The mean nearest-neighbour distance of WS2 (single layer) should come to 2.4041 Å, within 0.0010 Å. The question is which biaxial strain in its plane achieves this. Runs with PBEsol in GPAW 26.7.0 are used to find out. The search is limited to 0, +0.75, +1.5 and +3 %. Runs cannot be made at any other setting.

At +3 %, the first calculation gives 2.4200 Å. The value so far is too high. It is known that stretching a crystal usually moves its atoms apart. The next setting is therefore +1.5 %. It gives 2.4095 Å. A straight line through the last two runs reaches the target at about +0.73 %. The nearest available setting is +0.75 %. It gives 2.4045 Å. The target is met. The search ends here, after three runs.